This search aims to find the biaxial strain in the (001) plane at which CaTe (rock salt) attains a volume per atom of 33.65 Å³, to within 0.08 Å³, using r2SCAN calculations in GPAW 26.7.0. Runs were possible at -1, 0, +1 and +2 % and at no other settings, which limits the question to these points.

Starting at 0 %, the calculation returns 32.58 Å³. The value so far was too low. Because stretching a crystal usually gives it more volume, the next run used +1 %, which gave 33.12 Å³. The straight line through the two latest points crosses the target at about +2.0 %, and the nearest available setting, +2 %, yields 33.67 Å³. This lies within the tolerance, so the search ends here.